We determine, through calculations with r2SCAN in VASP, the biaxial strain in the (10-10) plane at which the volume per atom of Nb2CN (P-3m1) equals 10.870 Å³ within 0.020 Å³. Only the settings -0.75, 0, +0.75 and +1.5 % were available for the calculations, and any answer must be drawn from them.

The first run, at 0 %, gives 10.931 Å³.

The value so far was too high. Because stretching a crystal usually gives it more volume, the next run used -0.75 %, which gave 10.819 Å³. Between -0.75 % and 0 %, two neighbouring settings, the result crosses 10.870 Å³, but neither value is close enough to count. The best available is -0.75 %, which gives 10.819 Å³. Interpolating linearly between the two suggests that the target would be met at about -0.41 %.